The aim is to identify which of 17 crystals that contain oxygen has a minimum direct gap of 2.77 eV, to within 0.20 eV. The minimum direct gap is calculated with PBEsol in GPAW 26.7.0, one candidate at a time.

Values of the formation energy, obtained in earlier calculations, are available for all candidates and are given below.

| candidate | structure | formation energy (eV/atom) |
|---|---|---|
| K2SeOF4 | Cmcm | −2.16 |
| ZrCu2WO6 | R-3 | −1.94 |
| Al8C4S3O | R3m | −0.59 |
| ZrHfGe2O6 | R3m | −2.51 |
| CoAgO2 | R-3m | −0.81 |
| Ba3SnO4 | Amm2 | −2.28 |
| Mg2SnO4 | I-42d | −2.17 |
| CsKGeH6O6 | R3 | −1.39 |
| TaBiO4 | Cmmm | −2.10 |
| Zr3HfO8 | P-42m | −3.53 |
| TiSiO4 | Imm2 | −2.87 |
| BaHf2PbO6 | P4/mmm | −2.96 |
| BaSrHf2O6 | Fm-3m | −3.39 |
| Zr4HfO10 | I4/m | −3.51 |
| MgZr2PbO6 | R3m | −2.69 |
| WMoO6 | Pmm2 | −2.06 |
| CaCdO2 | P4/mmm | −2.06 |

The choice of candidates draws on earlier results for crystals that contain oxygen, which indicate that a higher formation energy mostly goes together with a smaller minimum direct gap.

The first candidate is Zr3HfO8, with a minimum direct gap of 4.23 eV.

This value is too high, so a crystal with a higher formation energy is considered next: MgZr2PbO6, whose formation energy is −2.69 eV/atom. It gives 2.76 eV.

With this result, the crystal sought has been found, the target of 2.77 eV having been met after two runs.